Using PBEsol in VASP, we determine at which strain along [010] under uniaxial stress the volume per atom of IrMo (Pmma) comes to 14.38 Å³, within 0.02 Å³. The data set covers the settings -2, -1, 0, +1 and +2 % and no others.

A first calculation at 0 % yields 14.54 Å³. The value so far is too high. Since stretching a crystal usually gives it more volume, the next setting to try is −1 %, which gives 14.46 Å³.

Drawing a straight line through the last two points gives about −2.0 % for the target. The nearest setting we can use is −2 %. It gives 14.37 Å³. This is within the tolerance, so the search ends here.